### On finding a specified effective electron mass among crystals of space group P-4m2

Among 9 crystals of space group P-4m2, we seek a crystal whose effective electron mass equals 0.39 mₑ to within 0.02 mₑ. Candidates are calculated one after the other with PBEsol, using VASP 6.6.1.

The following table lists the candidates together with their band gap, taken from earlier calculations.

\begin{tabular}{lr}
\hline
candidate & band gap (eV) \\
\hline
InAlSb2 & 0.5 \\
Al2GaIn3As6 & 0.4 \\
Si3SnO8 & 3.6 \\
SiGePb2O8 & 0.5 \\
Al2SbP & 0.5 \\
ScAlN2 & 2.1 \\
CsKZnSe2 & 0.7 \\
GaIn5P6 & 0.6 \\
Rb4AlGa3O8 & 2.8 \\
\hline
\end{tabular}

Among crystals of space group P-4m2, a larger band gap has mostly gone with a larger effective electron mass in earlier results, and the choice is made accordingly.

For Si3SnO8, the first candidate, the calculation gives 0.74 mₑ.

This is too high, so a crystal with a smaller band gap is taken next: CsKZnSe2, with a band gap of 0.7 eV. It gives 0.29 mₑ.

Too low a result calls for a larger band gap. The candidate ScAlN2, at 2.1 eV, gives 0.61 mₑ.

For the target of 0.39 mₑ, the required band gap lies between 0.7 eV and 2.1 eV, as follows from the results collected and the rule applied in the search. No untried candidate has a band gap within these bounds, so the search closes with no match. The closest result was that of CsKZnSe2, 0.29 mₑ.